### Picking, from films with (11-20) faces that contain tellurium, a crystal with a chosen ionisation energy

Among 12 films with (11-20) faces that contain tellurium, we search for one with an ionisation energy of 4.593 eV within 0.040 eV, calculating each candidate separately with PBEsol in the unnamed code.

Here are the candidates together with their mean nearest-neighbour distance, taken from earlier calculations.

```
candidate             crystal structure                     film  mean nearest-neighbour distance (Å)
Zn5Te3S2(11-20)                     R3m                    8.2 Å                                 2.40
Lu2Tl5Bi3Te10(11-20)                  –  11 Å, Lu at the surface                                 3.05
Ge3TeSeS(11-20)                    P3m1                    4.0 Å                                 2.53
GaHgSbTe(11-20)                     R3m                    8.9 Å                                 2.66
Zn2Cd2TeS3(11-20)                  P3m1                    8.1 Å                                 2.38
GeSnTeSe(11-20)                     R3m                    8.4 Å                                 2.68
ZnInAsTe(11-20)                     R3m                    4.3 Å                                 2.49
Ag6TeO6(11-20)                      R-3                   10.3 Å                                 2.04
Zn4TeSe2S(11-20)                   P3m1                    6.0 Å                                 2.37
GeSnTe2(11-20)                      R3m                   10.7 Å                                 2.81
Cd2TeSe(11-20)                     P3m1                    6.7 Å                                 2.63
GaInTe2(11-20)                     R-3m                    4.2 Å                                 2.79
```

Among films with (11-20) faces that contain tellurium, earlier results show that the ionisation energy is mostly lower where the mean nearest-neighbour distance is larger. This rule guides the search.

Starting with GeSnTeSe(11-20), the calculation gives an ionisation energy of 4.680 eV. To bring the value down, GaInTe2(11-20) is calculated (mean nearest-neighbour distance 2.79 Å, larger): 5.199 eV. Against the rule of thumb, the result for GaInTe2(11-20) moved away from the target, so mean nearest-neighbour distance is not all that counts. The search continues. To bring the result down, the search picks a crystal with a larger mean nearest-neighbour distance: Lu2Tl5Bi3Te10(11-20) (3.05 Å). It gives 4.478 eV. Too low, then. Next is GeSnTe2(11-20), whose mean nearest-neighbour distance of 2.81 Å is smaller, and it yields 4.600 eV. With this crystal the search ends after four runs.